The question considered here is which pressure brings the density of HgSiN2 (P3m1) to 8.41 g/cm³, to within 0.03 g/cm³. It is answered by calculations in VASP with PBE. Runs were possible at 0, 2.5, 5, 7.5 and 10 GPa only, and the discussion below is confined to these settings.

At 2.5 GPa, the initial calculation yields a value of 8.51 g/cm³. At 0 GPa, the calculation gives 8.36 g/cm³. This setting was selected because the preceding value was too high and because pressure raises the density. It follows that none of the available settings satisfies the criterion. The target of 8.41 g/cm³ lies between the values obtained at 0 GPa and 2.5 GPa, two neighbouring settings, but each deviates by more than the tolerance. The smaller deviation belongs to 0 GPa, at 8.36 g/cm³. By linear interpolation, the target would be reached at approximately 0.8 GPa.